We want to find, among 13 crystals of space group P3m1, one with a Fermi velocity of 3.478 ×10⁵ m/s give or take 0.080 ×10⁵ m/s. Each candidate is calculated in turn using GPAW 26.7.0 with PBE.

Each candidate's mean atomic mass is available from the outset and is listed below.

| candidate | mean atomic mass (u) |
|---|---|
| RuWN2 | 78.2 |
| MnCdTeSe | 93.5 |
| TiCrN2 | 32.0 |
| TaNbN2 | 75.5 |
| AlFePN | 32.0 |
| ZnSiSb2 | 84.2 |
| AlFeSbN | 54.6 |
| TaRuW | 155.3 |
| AlFeAsN | 42.9 |
| NiRhBiAs | 111.4 |
| ZnHgBiCl | 127.6 |
| InAgSn | 113.8 |
| AlCoAg | 64.6 |

Earlier results for crystals of space group P3m1 show that those with a higher mean atomic mass mostly have a higher Fermi velocity. This guides which candidate to try next.

To begin, we calculate NiRhBiAs and obtain 5.019 ×10⁵ m/s. We need to come down, so we try RuWN2, whose mean atomic mass of 78.2 u is lower. The calculation gives 3.532 ×10⁵ m/s. So RuWN2 is the crystal we were looking for, with a value of 3.532 ×10⁵ m/s, found in two runs.